We require the biaxial strain in the (010) plane that brings the strain normal to the plane of IrRu3O8 (Cmmm) to 0.815 % (tolerance 0.100 %). Runs were made with CP2K at the PBE level. Only the settings -2, -1, +1 and +2 % are available for calculation.

We began at +2 %, which gives -0.934 %. The value so far is too low. Since a crystal that is stretched in a plane usually gets thinner across it, the next setting is +1 %, on the side this indicates. It gives -0.480 %.

A straight line through the last two runs reaches the target at about -1.9 %. The nearest available setting is -2 %, which gives 1.048 %. The results at -2 % and +1 % straddle the target. A run at -1 %, in between, gives 0.507 %. No setting meets the tolerance. The target of 0.815 % lies between the results for -2 % and -1 %, which are neighbouring settings, but neither is close enough. The nearer is -2 %, at 1.048 %. A straight line between the two results reaches the target at about -1.6 %.